**A search through crystals that contain manganese for a given degree of spin polarisation near the Fermi level**

This search aims to find which of 9 crystals that contain manganese reaches a degree of spin polarisation near the Fermi level of 14.7 %, to within 3.0 %. The calculations use revTPSS in VASP, one crystal after another. The crystal structures used here had previously been brought to equilibrium with r2SCAN. What is known beforehand is the mean atomic mass of each crystal, listed in the table below.

```
candidate           mean atomic mass (u)
MnCo (CsCl type)                   56.94
La2MnAlSe6 (Fm-3m)                 83.36
MnCoPt6 (P4/mmm)                  160.54
MnPtAs (P4_2/mmc)                 108.31
MnHO2 (Cmcm)                       21.99
MnFeCo2Ni4 (Pmm2)                  57.93
MnPtSb (P4_2/mmc)                 123.93
MnPtBi (P4_2/mmc)                 153.00
MnPtSn (P4_2/mmc)                 122.91
```

The choice is guided by a trend seen in earlier results for crystals that contain manganese: those with a higher mean atomic mass mostly have a lower degree of spin polarisation near the Fermi level.

1. To start with, MnCoPt6 is calculated and gives 3.2 %.
2. That is too low, so the next candidate should have a lower mean atomic mass: MnPtBi, with 153.00 u. It gives 11.8 %.

This is within the tolerance of the target value, so this crystal is the answer.